Among 11 crystals that contain nitrogen, we seek a crystal whose phonon-limited resistivity at 300 K equals 12.99 μΩ cm to within 0.70 μΩ cm. Candidates are calculated one after the other with r2SCAN, using the unnamed plane-wave code. From earlier calculations, the Fermi velocity of the candidates is as follows.

| candidate | mean Fermi velocity (×10⁵ m/s) |
|---|---|
| TaNbCN (R3m) | 8.185 |
| Ti2CN (P4/mmm) | 6.280 |
| Hf2CN (P4/mmm) | 9.523 |
| ZrNbCN (P3m1) | 4.881 |
| TiMoN (P3m1) | 4.970 |
| YZrN2 (R-3m) | 8.392 |
| Mo2AsN (P-6m2) | 4.554 |
| ScHfN2 (R-3m) | 8.804 |
| NbVN2 (P3m1) | 2.827 |
| TaNbCN (Pmm2) | 3.834 |
| TiN (rock salt) | 7.320 |

Among crystals that contain nitrogen, a higher Fermi velocity has mostly gone with a lower phonon-limited resistivity at 300 K in earlier results, and the choice is made accordingly. The first candidate is TiMoN, whose phonon-limited resistivity at 300 K comes out as 19.64 μΩ cm. This is too high, so a crystal with a higher Fermi velocity is taken next: Ti2CN, with a Fermi velocity of 6.280 ×10⁵ m/s. It gives 15.68 μΩ cm. By a linear estimate, the target corresponds to a Fermi velocity of about 7.170 ×10⁵ m/s. The candidate nearest to this, TiN at 7.320 ×10⁵ m/s, yields 16.92 μΩ cm. Contrary to expectation, the calculation for TiN moves the result away from the target. The Fermi velocity is therefore not decisive by itself. The search is continued. Being above the target, the result points to a crystal with a higher Fermi velocity. For TaNbCN (R3m), with 8.185 ×10⁵ m/s, the calculation gives 29.54 μΩ cm. Against the expected tendency, TaNbCN (R3m) lies further from the target than the previous candidate. The Fermi velocity is thus not the only factor, and the search goes on. Being above the target, the result points to a crystal with a higher Fermi velocity. For Hf2CN, with 9.523 ×10⁵ m/s, the calculation gives 12.58 μΩ cm. Since this crystal matches the target of 12.99 μΩ cm, the search concludes with it.